Using GPAW with r2SCAN+D3(BJ), a series of runs is made to locate the number of layers at which the minimum direct gap of SnSeS (P3m1) matches 1.37 eV to within 0.02 eV. The geometries used here are not relaxed with the same method as the properties. They come from an earlier relaxation with PBE+D3(BJ). It should be borne in mind that the workflow permits runs at 1, 2, 3 and 4 layers alone.

At 2 layers, the starting point, the result is 1.46 eV. Too high so far. A second run, needed to establish the direction, is made at 1 layer and returns 1.69 eV.

The step took the value away from the target, and so 4 layers, on the other side, is tried next. It gives 1.31 eV. With the results at 2 layers and 4 layers on either side of the target, 3 layers is chosen as a point in between, giving 1.37 eV. The result is within tolerance, which concludes the search.